Target: a maximum zone-centre phonon frequency without LO shift of 702.30 cm⁻¹, within 20.00 cm⁻¹. Candidates: 8 crystals that contain iodine. Method: PBEsol+D3 in SIESTA, one calculation per candidate. Each candidate's mean nearest-neighbour distance is available from earlier work, summarised here:

| candidate | mean nearest-neighbour distance (Å) |
|---|---|
| KIO4 (I4_1/a) | 1.98 |
| LiIO4 (I4_1/a) | 1.91 |
| LiAsI4 (C2/m) | 2.88 |
| AgI (wurtzite) | 2.75 |
| BaI2 (Pnma) | 3.46 |
| BaIF (P4/nmm) | 2.95 |
| NaIO4 (I4_1/a) | 1.95 |
| Cs2SnI6 (Fm-3m) | 3.14 |

Earlier results for crystals that contain iodine show that those with a larger mean nearest-neighbour distance mostly have a lower maximum zone-centre phonon frequency without LO shift, which helps guide the choice.

1. The first candidate is AgI, with a maximum zone-centre phonon frequency without LO shift of 139.99 cm⁻¹.
2. Since the value falls short, we turn to LiIO4, with a smaller mean nearest-neighbour distance of 1.91 Å. The result is 706.61 cm⁻¹.

That matches 702.30 cm⁻¹ closely enough, so this crystal is the one.